We want the biaxial strain in the (0001) plane at which LuAuGe (P6_3mc) has a density of 12.130 g/cm³, to within 0.030 g/cm³. The runs below use r2SCAN in the unnamed plane-wave code. Only the settings 0, +1.5, +3 and +4.5 % can be used here, so any value in between has to be judged from these runs.

Starting at 0 %, we obtain 12.344 g/cm³.

At this point the result is too high. It is known that stretching a crystal usually lowers its density. Following that, the next run uses +1.5 %, and the value there is 12.120 g/cm³.

This is acceptably close to the target of 12.130 g/cm³, so the search is complete.